**Dependence of the mean nearest-neighbour distance of Al3Cu2 (P-3m1) on the biaxial strain in the (10-10) plane and choice of a working point**

The question here is which biaxial strain in the (10-10) plane gives Al3Cu2 (P-3m1) a mean nearest-neighbour distance of 2.49 Å, to within 0.01 Å. Calculations with r2SCAN, run in VASP, are used to answer it. Calculations are available only at the following settings: -1.6, -0.8, 0, +0.8 and +1.6 %.

At 0 %, the starting point, the calculation gives 2.46 Å.

The value so far is too low. Since stretching a crystal usually moves its atoms apart, the next run moves to +0.8 %, which gives 2.47 Å.

From the last two results a linear estimate of +2.40 % follows. The nearest available setting to this is +1.6 %, which gives 2.49 Å.

The result lies close enough to the target of 2.49 Å, and the search stops after three runs.